### Effect of strain along [100] under uniaxial stress on the transverse strain of Ga2In2AsN3 (Pm)

We want the strain along [100] under uniaxial stress at which Ga2In2AsN3 (Pm) has a transverse strain of 0.185 %, to within 0.040 %. The runs below use GFN1-xTB in tblite 0.8.0. Keep in mind that the calculations are available at -1.5, -0.75, +0.75 and +1.5 % and at no other settings.

At +0.75 %, the result is -0.215 %.

The current value is too low, and a crystal that is stretched in one direction usually shrinks across it. This points to -1.5 % as the next setting. The run gives 0.422 %.

The last two runs suggest, by a straight line, a setting of about -0.66 %. At -0.75 %, the closest available, the result is 0.212 %.

This is acceptably close to the target of 0.185 %, so the search is complete.

The following table gives each run in turn, in the same order as they were made.

```
strain (%)  transverse strain (%)
0.75                       -0.215
-1.5                        0.422
-0.75                       0.212
```